For HgPbSeS (R3m), we search for the pressure that brings the band gap to 1.065 eV within 0.006 eV. Each run is a GLLB-SC calculation in GPAW. All structures used here were first relaxed with rev-vdW-DF2. For this question the available settings are 0, 1, 2 and 3 GPa. Intermediate values cannot be run.

At 0 GPa, the first calculation gives 1.028 eV. Because the first run already sat at the end of the range and came out too low, every remaining setting lies on one side of it. We therefore continued with 2 GPa and obtained 1.103 eV. The last two points, joined by a straight line, suggest about 1.0 GPa. We take the nearest available setting, 1 GPa, which gives 1.064 eV. This meets the target of 1.065 eV within the tolerance, so no further runs are needed.